Target: a mean nearest-neighbour distance of 1.889 Å for SiC (zinc blende), within 0.001 Å. Variable: biaxial strain in the (001) plane. Method: non-SCC DFTB in DFTB+ 25.1. The available settings are limited to -3, -2, -1 and 0 %.

The search begins at −3 %, with a result of 1.873 Å. Current result: too low. Because stretching a crystal usually moves its atoms apart, the search moves to −1 %. Result: 1.889 Å. The result lies within tolerance. Total: two runs.